### Searching crystals that contain phosphorus for a target maximum zone-centre phonon frequency without LO shift

Which of these 14 crystals that contain phosphorus has a maximum zone-centre phonon frequency without LO shift of 506 cm⁻¹, within 20 cm⁻¹? I calculated the maximum zone-centre phonon frequency without LO shift with SevenNet-l3i5 in SevenNet 0.13.0, one candidate at a time.

Known mean atomic mass of the candidates:

| candidate | structure | mean atomic mass (u) |
|---|---|---|
| GaB2SbP2 | P3m1 | 45.84 |
| V2ZnP4O14 | P-1 | 24.53 |
| K4HgP2 | R-3m | 59.85 |
| AlInBiP | P3m1 | 95.44 |
| In2TlP3 | P3m1 | 87.82 |
| Al2Ga3As4P | R3m | 59.38 |
| Y4PClO4 | C2/m | 48.60 |
| Ga6InSb5P2 | R3m | 85.99 |
| CeP | rock salt | 85.55 |
| K4ZnP2 | R-3m | 40.53 |
| AlIn4P5 | R3m | 64.11 |
| In4As3P | Cmmm | 89.38 |
| Cu3P | ReO3 type | 55.40 |
| MgCuP | Pnma | 39.61 |

Earlier results for crystals that contain phosphorus show that those with a higher mean atomic mass mostly have a lower maximum zone-centre phonon frequency without LO shift. I used this to guide the choice. I started with In4As3P, which gives 158 cm⁻¹. Since the result is below the target, I picked Al2Ga3As4P, with a lower mean atomic mass of 59.38 u. Its result is 412 cm⁻¹. From a linear estimate over the last two runs, the mean atomic mass should be about 48.28 u. The closest remaining candidate is Y4PClO4 at 48.60 u, which gives 546 cm⁻¹. The linear estimate from the last two points gives a mean atomic mass of about 51.82 u. Of the remaining crystals, Cu3P comes closest at 55.40 u, with 507 cm⁻¹. This crystal fits the target within the tolerance, and I stopped the search after four runs.